Our aim is a volume per atom of 9.34 Å³ for Ni2O3 (R-3c), within 0.02 Å³, by choosing the share of Ni replaced by Co. We find the right setting through SevenNet-l3i5 calculations done with SevenNet 0.13.0. For this question, results are available only for 0, 25, 50, 75 and 100 %.

Our starting point is 0 %. There the result is 9.50 Å³. Too high at the first, end-of-range setting. That leaves settings on one side only. The next, 50 %, gives 9.20 Å³. By a linear estimate through the last two runs, the target lies near 27 %. The run at 25 %, the nearest available setting, gives 9.35 Å³. This is within the tolerance, so the search ends here.